Using UPET 0.3.1 with PET-MAD-S 1.6, runs for CuSe2 (Pnnm) at different values of biaxial strain in the (001) plane are made until the density comes within 0.009 g/cm³ of 6.355 g/cm³. Available settings for the runs: -1.6, -0.8, 0, +0.8 and +1.6 %, and no others.

Starting point 0 % yields 6.265 g/cm³. Current result is too low, and stretching a crystal usually lowers its density. That points to -0.8 %, which comes out at 6.310 g/cm³.

A straight line through the last two runs reaches the target near -1.60 %. The nearest available setting is -1.6 %, which gives 6.355 g/cm³. Close enough to 6.355 g/cm³. Done after three runs.